Pressure and the mean nearest-neighbour distance of Ge2CO6 (C222)

Target: a mean nearest-neighbour distance of 1.524 Å (within 0.001 Å) for Ge2CO6 (C222). The pressure is varied and each setting is calculated with r2SCAN in the unnamed plane-wave code. The answer is limited to the computed settings, which are 0, 2.5, 5 and 7.5 GPa.

A first calculation at 0 GPa yields 1.534 Å. So far the value is too high. It is known that pressure usually brings the atoms closer together. Accordingly 2.5 GPa is tried next and yields 1.529 Å. A straight line through the last two runs reaches the target at about 5.0 GPa. The nearest available setting, 5 GPa, gives 1.524 Å. This is within the tolerance of the target, and the search ends after three runs.